**Strain along [110] under uniaxial stress and the maximum zone-centre phonon frequency without LO shift of NbMo (CsCl type)**

The aim of this series of runs is to find the strain along [110] under uniaxial stress at which the maximum zone-centre phonon frequency without LO shift of NbMo (CsCl type) reaches 263.72 cm⁻¹, within 0.40 cm⁻¹. Each run is a PBEsol calculation in GPAW. Because runs are possible only at -3, -2, -1 and 0 %, any setting outside this list lies beyond what the data set can address.

The first run, at 0 %, gives 257.84 cm⁻¹.

The search began at one end of the settings, where the result turned out too low. Only one direction was left open after that, and the following run, at -2 %, gave 263.59 cm⁻¹. This meets the target of 263.72 cm⁻¹ within the tolerance, and the search stopped after two runs in total.